### The mean nearest-neighbour distance across crystals that contain magnesium: locating a target value

We search 14 crystals that contain magnesium for one with a mean nearest-neighbour distance of 1.7507 Å within 0.0400 Å, calculating mean nearest-neighbour distance with SevenNet-0+D3(BJ) in SevenNet for one candidate at a time.

Known values of mean atomic mass for all candidates are as follows.

| candidate | mean atomic mass (u) |
|---|---|
| MgAl2H8 (P-3m1) | 7.85 |
| MgZnCd2Se4 (P3m1) | 78.80 |
| MgS (P6_3mc) | 28.18 |
| Mg2SiO4 (P-3m1) | 20.10 |
| MgSnO3 (R-3) | 38.20 |
| MgS (zinc blende) | 28.18 |
| Mg2GaAgSe4 (I-42m) | 67.76 |
| MgZnCl4 (C2/m) | 38.58 |
| Mg2ZrSiO6 (R3) | 26.39 |
| MgH2O2 (P-3m1) | 11.66 |
| MgCdHg2Te4 (Pm) | 131.04 |
| MgAl2S4 (R-3m) | 29.50 |
| MgSn5O6 (P4mm) | 59.49 |
| MgZrF6 (Fm-3m) | 28.69 |

For crystals that contain magnesium, a larger mean nearest-neighbour distance is mostly found together with a higher mean atomic mass, according to earlier results. Candidates are chosen accordingly. Starting with MgSn5O6, the mean nearest-neighbour distance is 2.1774 Å. The next candidate, Mg2ZrSiO6, has a lower mean atomic mass of 26.39 u, chosen because the last result was too high. Its result is 1.8863 Å. Linear estimate: mean atomic mass of about 10.97 u. Among the remaining candidates, MgH2O2 (11.66 u) is nearest and yields 1.1958 Å. A linear estimate in mean atomic mass gives about 23.50 u. The best match left is Mg2SiO4 (20.10 u), with 1.7748 Å. This is the crystal that was sought, and the search ends.